Which of 14 crystals of space group P3m1 that contain selenium has a minimum direct gap of 3.0 eV, within 0.1 eV? We calculate the minimum direct gap for one candidate at a time, with mBJ in VASP. Before these calculations we relax all structures with PBE. The mean atomic mass of every candidate is already known. The table lists it.

| candidate | mean atomic mass (u) |
|---|---|
| Cd3SeS2 | 80.1 |
| ZnBeTeSe | 70.2 |
| ZnCdHgSe3 | 102.5 |
| Cd2TeSe | 107.8 |
| MgZnSe2 | 61.9 |
| ZnHgSe2 | 106.0 |
| HgCdSe2 | 117.7 |
| Mg2SeS | 39.9 |
| Cd2HgSeS2 | 94.8 |
| Hg3SeS2 | 124.1 |
| Cd6Te2SeS3 | 92.1 |
| MgCd3Se4 | 84.7 |
| ZnCd3Te2Se2 | 102.0 |
| Zn3SeS2 | 56.5 |

Among crystals of space group P3m1 that contain selenium, a higher mean atomic mass mostly goes with a smaller minimum direct gap, as earlier results show. This guides our next pick. We start with ZnBeTeSe. The result is 2.0 eV. The result lies below the target. The next candidate needs a lower mean atomic mass. We take Zn3SeS2 (56.5 u) and get 3.0 eV. That matches the target of 3.0 eV, and we stop here after two runs.